Screening crystals that contain potassium for a set effective electron mass

Here we ask which of 15 crystals that contain potassium comes within 0.030 mₑ of an effective electron mass of 0.371 mₑ. Calculations with r2SCAN+rVV10 in VASP are run for one candidate after another. The structures used here come from an earlier relaxation with PBE. Here are the values of band gap for the candidates, known from earlier calculations.

| candidate | band gap (eV) |
|---|---|
| KNa2SbCl6 (P4/m) | 1.332 |
| CsK3Ag2BiSb (Pm) | 1.127 |
| KNa2SbI6 (P4/m) | 0.416 |
| K3LuI6 (Fm-3m) | 3.698 |
| KNa2SbBr6 (P4/m) | 0.911 |
| Cs3KAg2BiSb (Pm) | 1.184 |
| KSn2BiO6 (Pmm2) | 1.598 |
| KLaTi2O6 (Amm2) | 2.505 |
| Cs2K2Ag2BiSb (Pm) | 1.211 |
| KHf2BiO6 (Pmm2) | 3.602 |
| K2TeBr6 (Fm-3m) | 2.155 |
| KSn2BiO6 (Amm2) | 1.507 |
| K2SeBr6 (Fm-3m) | 1.899 |
| K4Ag2BiSb (Amm2) | 1.288 |
| K2SnBr6 (Fm-3m) | 1.560 |

For crystals that contain potassium, earlier results point to a simple trend: the band gap and the effective electron mass tend to rise together, so a larger band gap mostly means a larger effective electron mass. That trend guides our choice.

We begin with Cs2K2Ag2BiSb, which gives 0.221 mₑ. We are too low, which points to a crystal with a larger band gap. With 1.598 eV, KSn2BiO6 (Pmm2) fits, and it gives 0.312 mₑ. A linear estimate from the last two results suggests a band gap of roughly 1.849 eV. K2SeBr6, with 1.899 eV, is the nearest candidate left, and its result is 0.393 mₑ. That makes this crystal the one we wanted, and the search is done.